A maximum zone-centre phonon frequency without LO shift of 215.4 cm⁻¹, within 20.0 cm⁻¹, is the target. The 11 candidates are crystals of space group R-3m, and each is calculated individually with MACE-MPA-0 in MACE 0.3.16.

The table below lists the bulk modulus for each candidate. The values come from earlier calculations.

```
candidate   bulk modulus (GPa)
TiNbAl3Co3               140.0
NiCu5O8                  156.2
Lu2BiSb                   58.3
Li4ZnP2                   35.8
TiV2C2                   262.9
Hf3Si3N8                 250.2
ZrGeO4                   211.6
ZrNbO4                   259.6
TiPbN2                   132.5
TiCo4W                   197.2
FeCo2Ni4                 196.9
```

Earlier results for crystals of space group R-3m point to a relation between bulk modulus and maximum zone-centre phonon frequency without LO shift. A higher bulk modulus mostly comes with a higher maximum zone-centre phonon frequency without LO shift. The search is guided by this relation.

1. The first candidate, TiV2C2, gives 630.8 cm⁻¹.
2. Since the result is too high, Lu2BiSb is chosen next for its lower bulk modulus of 58.3 GPa. It yields 134.7 cm⁻¹.
3. Being below the target, this calls for a candidate with a higher bulk modulus. TiPbN2, at 132.5 GPa, gives 473.8 cm⁻¹.

The search ended after three runs without a match. The results so far and the rule that guided the search place the wanted crystal at a bulk modulus between 58.3 GPa and 132.5 GPa. None of the untried candidates has a bulk modulus in that interval. The closest result was that of Lu2BiSb, at 134.7 cm⁻¹.